Which of these 12 crystals that contain sodium has a formation energy of -1.92 eV/atom, within 0.07 eV/atom? To find out, I calculate the formation energy for one candidate at a time with PBEsol in VASP.

We already have the volume per atom of each candidate from earlier calculations. I have listed them here:

```
candidate            volume per atom (Å³)
NaIrSi3 (I4mm)                     16.666
Ba2NaCa4LiN2 (Amm2)                32.445
KNaSe (P4/nmm)                     31.011
NaClO4 (F-43m)                     16.152
KNa2AlF6 (Fm-3m)                   15.055
Na3AsS4 (P-42_1c)                  21.419
Na2ZnSnO4 (P1)                     11.545
NaAsSe2 (Cm)                       24.239
Na4BrF3 (Pm-3m)                    16.939
NaLaGe2O6 (I-42m)                  10.656
Na2SO4 (Fddd)                      12.637
Na3BrCl2 (I4/mmm)                  23.292
```

For crystals that contain sodium, earlier results suggest that the volume per atom and the formation energy mostly rise together: a larger volume per atom tends to mean a higher formation energy. I chose the candidates with this in mind.

1. The first calculation, for Na3AsS4, gave -0.77 eV/atom.
2. Too high, so the search moved to a smaller volume per atom. The next candidate, Na2SO4 with 12.637 Å³, gave -1.91 eV/atom.

Since that is close enough to -1.92 eV/atom, this crystal is the one the search was meant to find, and the search ends after two runs.